**A search through crystals of space group P6/mmm that contain boron for a specific elastic constant C11**

We have 13 crystals of space group P6/mmm that contain boron and want the one whose elastic constant C11 is 386.63 GPa, give or take 10.00 GPa. Each candidate is calculated separately with MACE-MPA-0 in MACE 0.3.16. Here are the formation energies of the candidates, taken from calculations done before:

```
candidate  formation energy (eV/atom)
LaDyRu6B4                     −0.4387
MgB2                          −0.1447
LaYRu6B4                      −0.4292
CeYIr6B4                      −0.6843
TaB2                          −0.6726
YZrCo6B4                      −0.5070
Y3ScB8                        −0.6191
AlB2                          −0.0653
YSc3B8                        −0.7620
LaNi3B2                       −0.3670
HfB2                          −1.0272
LiZn3B                         0.2385
TaMn2B6                       −0.4541
```

Looking at earlier results for crystals of space group P6/mmm that contain boron, the ones with a higher formation energy mostly show a lower elastic constant C11, so the formation energy serves as a guide in the choice. Starting with LaYRu6B4, the result is 264.33 GPa. That is too low, so the next candidate should have a lower formation energy: CeYIr6B4, with −0.6843 eV/atom. It gives 435.05 GPa. The linear estimate through the last two runs is a formation energy near −0.6119 eV/atom. The best match left is Y3ScB8, with −0.6191 eV/atom, giving 390.22 GPa. So this crystal is the one, found after three runs.